## Dependence of the volume per atom of VWMo2S8 (Pmm2) on biaxial strain in the (100) plane

For VWMo2S8 (Pmm2), the biaxial strain in the (100) plane is sought at which the volume per atom equals 16.36 Å³ within 0.03 Å³. All runs use PBE+D3(BJ) in GPAW. The data cover the settings -2.25, -1.5, -0.75 and 0 % and no others.

The first run, at −0.75 %, gives 16.79 Å³. It is known that stretching a crystal usually gives it more volume. With the current value too high, the next run uses −1.5 % and yields 16.57 Å³.

The last two runs, joined by a straight line, point to roughly −2.22 %. −2.25 % is the closest setting available and yields 16.36 Å³. Here the result is close enough to 16.36 Å³ to fall within the tolerance, which ends the search.